This search asks which of 12 crystals of space group P-43m has a shear modulus of 215.0 GPa to within 2.0 GPa. Candidates are calculated one by one with PBE, using CP2K. The table below lists the formation energy of each candidate, taken from earlier calculations.

```
candidate   formation energy (eV/atom)
HfSn3C4                          0.594
SrLi3ScTe4                      -1.019
Si3Ge4Pb                         0.158
SrLi3AlTe4                      -0.798
Cs4SnS4                         -0.973
SiGe4Pb3                         0.232
SrLi3InTe4                      -0.778
Rb4SnS4                         -0.942
Li3NbTe4                        -0.753
SrLi3GaTe4                      -0.750
Al4Sb3As                        -0.248
SnC7                             1.344
```

For crystals of space group P-43m, earlier results suggest that the formation energy and the shear modulus tend to rise together. That helps in choosing which candidate to try.

1. First we calculate Al4Sb3As and obtain 32.0 GPa.
2. This is too low, so we go to a crystal with a higher formation energy: SnC7, whose formation energy is 1.344 eV/atom. It gives 215.9 GPa.

The search ends here, since this crystal is the one sought.